At which share of Si replaced by Ge does the lattice parameter b of PtSi (Pnma) reach 3.6873 Å, within 0.0060 Å? We answer this with PBEsol calculations in VASP 6.6.1. Only the settings 0, 25, 50, 75 and 100 % are available for runs.

Starting at 100 % gives 3.7005 Å.

The first result, taken at an end of the range, was too high. This leaves only one direction open. Running with 75 % gives 3.6689 Å.

No available setting meets the target of 3.6873 Å. It lies between the results for the neighbouring settings 75 % and 100 %, but both miss the tolerance. The best of the two is 100 %, which gives 3.7005 Å. Linear interpolation places the target near 90 %.